Calculations with SevenNet-0 in SevenNet 0.13.0 are used to find the strain along [010] under uniaxial stress at which the mean nearest-neighbour distance of In4SbP3 (Amm2) comes to 2.6190 Å, within 0.0006 Å. Calculations can be run only at the settings -1.2, 0, +1.2 and +2.4 %, so the answer has to be taken from among these values.

The first run, at 0 %, gives 2.6142 Å. It is known that stretching a crystal usually moves its atoms apart. As the value obtained so far is too low, the search moves to +1.2 %, and the result there is 2.6188 Å. This meets the target of 2.6190 Å within the tolerance, and no further runs are needed.